Among 11 crystals that contain gallium, one is sought whose bulk modulus equals 43 GPa within 2 GPa. Each candidate is calculated in turn with WC in GPAW 26.7.0.

The following table summarizes the mean nearest-neighbour distance of the candidates, as obtained in earlier calculations.

```
candidate,structure,mean nearest-neighbour distance (Å)
AlGaBi2,P-4m2,2.745
GaB3Sb2P2,Cmm2,2.136
AlGaTeSeS,Cc,2.379
GaInAs2,P-4m2,2.519
GaB3Sb4,P-43m,2.339
GaAs,wurtzite,2.461
GaAlSb2,P-4m2,2.653
GaP,wurtzite,2.371
AlGaB2As4,P-42m,2.214
LaAlGa,P-6m2,2.790
Ga4As3P,Amm2,2.421
```

For crystals that contain gallium, earlier results show a general trend: where the mean nearest-neighbour distance is larger, the bulk modulus is mostly lower. This trend guides the choice. Starting with GaInAs2, the search obtains a bulk modulus of 63 GPa. The value exceeds the target. The next choice is GaAlSb2, which has a larger mean nearest-neighbour distance of 2.653 Å, and the calculation gives 54 GPa. The result lies above the target, so the search turns to AlGaBi2, whose mean nearest-neighbour distance of 2.745 Å is larger. Its calculated value is 43 GPa. That result is within the tolerance, so this is the crystal that was sought.